The task is to find, among 13 crystals that contain magnesium, one with a Young's modulus of 115.4 GPa, to within 4.0 GPa. Each candidate is calculated separately with PET-MAD-S 1.6 in UPET.

The following table collects the mean nearest-neighbour distance of the candidates from earlier calculations.

| candidate | structure | mean nearest-neighbour distance (Å) |
|---|---|---|
| LiMgAlF6 | P312 | 1.85 |
| MgHgS2 | R3m | 2.49 |
| MgAg2GeS4 | I-4 | 2.34 |
| Mg2ZnHgTe3S | Pmm2 | 2.60 |
| MgPtSe2 | C2/m | 2.55 |
| Mg6AuPt | P-6m2 | 2.88 |
| CaMgNF | I-4m2 | 2.25 |
| Mg3ZnCd2Hg2Se8 | Cm | 2.56 |
| MgCuHg | Imma | 2.70 |
| Mg3GaN | Pm-3m | 2.31 |
| Mg10GaTl | C2 | 3.09 |
| MgO | wurtzite | 1.97 |
| Mg2SiGeN4 | Pc | 1.84 |

To choose among the candidates, we use what earlier results for crystals that contain magnesium show: a larger mean nearest-neighbour distance mostly comes with a lower Young's modulus. We begin with MgCuHg. Its Young's modulus comes out as 73.6 GPa. The result falls short, and the next choice is MgHgS2, whose mean nearest-neighbour distance of 2.49 Å is smaller. It yields 43.9 GPa. The result for MgHgS2 moved away from the target, against the rule of thumb, so the mean nearest-neighbour distance is not all that counts. The search continues. Since the result lies below the target, we turn to a crystal with a smaller mean nearest-neighbour distance. This is MgO, at 1.97 Å, and it gives 117.2 GPa. With this result the search is complete, and this is the crystal that was looked for.